Objective: a density of 3.3 g/cm³ ± 0.2 g/cm³ among 12 crystals that contain chromium. Method: PET-OMat-S in UPET, one candidate per run.

The table below gives the mean atomic mass of every candidate, known in advance.

| candidate | structure | mean atomic mass (u) |
|---|---|---|
| TaNb2Cr3C6 | P-6 | 49.57 |
| Sr2CrAuO4 | P4/mmm | 61.03 |
| Cr3C | Pnma | 42.00 |
| Ta2Nb2CrWN6 | P-6 | 72.30 |
| CrC2 | P6_422 | 25.34 |
| CrMoTe2C2 | P2/m | 71.19 |
| Hf3Ti3Cr2N8 | Immm | 55.94 |
| Zr4NbCrN6 | P-3m1 | 49.49 |
| KCrF3 | C2/m | 29.62 |
| CrAuS2 | P-3m1 | 78.27 |
| Cr2Pd3Pt5 | Pm | 139.87 |
| TaNbCr4C6 | Pmmm | 46.16 |

In earlier results for crystals that contain chromium, mean atomic masses and densities mostly moved in the same direction: a higher mean atomic mass, a higher density. This trend guides the selection here.

The first candidate is Zr4NbCrN6. Its density comes out as 7.3 g/cm³.

Above target. The next candidate, KCrF3, has a lower mean atomic mass of 29.62 u and returns 3.2 g/cm³.

The value agrees with 3.3 g/cm³ within tolerance, which identifies this crystal as the one being searched for.